Calculations with PBEsol in VASP are used to find the shear strain between [11-20] and [0001] that brings the c-axis lattice thermal conductivity at 300 K of BN (wurtzite) to 681.8 W/(m K) within 0.7 W/(m K). Calculations are available only at the following settings: 0, +0.75, +1.5 and +2.25 %.

The first run, at 0 %, gives 689.5 W/(m K). With the first run at the limit of the range giving too high a value, the remaining settings all lie on one side of it. Of these, +1.5 % is taken next. The result is 682.0 W/(m K). This is within the tolerance of the target, and the search ends.